**Finding a target net spin moment per atom among crystals that contain oxygen**

The question was which of 13 crystals that contain oxygen had a net spin moment per atom of 0.189 μB, within 0.020 μB. It was answered by PBE calculations in VASP 6.6.1, one candidate after another.

For each candidate, the density of states near the Fermi level from earlier calculations is given here.

| candidate | structure | DOS within 0.2 eV of the Fermi level (states/eV per atom) |
|---|---|---|
| LaCrSbO | P4/nmm | 0.441 |
| Ce2AlFeO6 | P4/mmm | 1.601 |
| La2CuSnO6 | R-3 | 0.299 |
| TaRuPb2O6 | Fm-3m | 0.333 |
| TaMoO4 | Cmmm | 0.364 |
| CoCuGe2O6 | R3 | 0.548 |
| MgCuO2 | Cm | 0.677 |
| LaRu2BiO6 | R3 | 0.611 |
| MgOsO3 | R-3 | 0.450 |
| Ba2TiTaO6 | P4/mmm | 0.243 |
| Sr2MnCoO6 | Fm-3m | 0.753 |
| Sr2NbRuO6 | P4/mmm | 0.246 |
| La2AlFeO6 | R-3 | 0.714 |

Earlier results for crystals that contain oxygen showed that those with a higher density of states near the Fermi level mostly had a larger net spin moment per atom. This guided the choice of candidates.

First, Sr2MnCoO6 was calculated, giving 0.577 μB.

The value exceeded the target, so the search moved to a lower density of states near the Fermi level, taking Sr2NbRuO6 (0.246 states/eV per atom). It gave 0.118 μB.

A straight line through the last two results put the target at a density of states near the Fermi level of about 0.324 states/eV per atom. Of the crystals left, TaRuPb2O6 came nearest (0.333 states/eV per atom), and it gave 0.100 μB.

TaRuPb2O6 did not follow the rule of thumb, and its result lay further from the target. The density of states near the Fermi level was thus not all that counted, and the search went on. To raise the value, a higher density of states near the Fermi level was needed. MgOsO3, with a density of states near the Fermi level of 0.450 states/eV per atom, came next and gave 0.199 μB.

This was the crystal that had been looked for, and the search ended after four runs.